## Matching a wanted volume per atom within crystals of three elements

The goal is a volume per atom of 10.580 Å³, within 0.600 Å³, found among 14 crystals of three elements. The volume per atom of each candidate is calculated in turn with PBEsol in VASP.

The mean atomic mass of every candidate is already known and listed below.

| candidate | structure | mean atomic mass (u) |
|---|---|---|
| TaWAs4 | Cmmm | 110.75 |
| Cu2SO | P2_1/m | 43.79 |
| Hf4As4C | I4/mmm | 113.96 |
| Fe3Co4Ni5 | P4/mmm | 58.06 |
| YFe2B2 | I4/mmm | 44.44 |
| Cd5HgSe6 | P-3m1 | 103.04 |
| TeH2O3 | P1 | 29.60 |
| AlCo4Mo | F-43m | 59.78 |
| LaTaO4 | Pmn2_1 | 63.98 |
| GaIn2Sb3 | Cmcm | 110.77 |
| V6HgGe | Pm-3 | 72.36 |
| NbFe6Si6 | P6/mmm | 45.88 |
| ZrSiS4 | I4_1/amd | 41.26 |
| TiMoN2 | R3m | 42.96 |

Earlier results for crystals of three elements show that those with a higher mean atomic mass mostly have a larger volume per atom. We use this to choose the next candidate.

1. The search opens with TiMoN2, whose volume per atom is 11.768 Å³.
2. That is above the target. A crystal with a lower mean atomic mass should help, so ZrSiS4 (41.26 u) is next, giving 20.778 Å³.
3. With ZrSiS4 the result moved further from the target, so the mean atomic mass is only a rough guide. We continue. Since the result is too high, we turn to TeH2O3, which has a lower mean atomic mass (29.60 u). It gives 10.865 Å³.

This crystal meets the target, and we stop.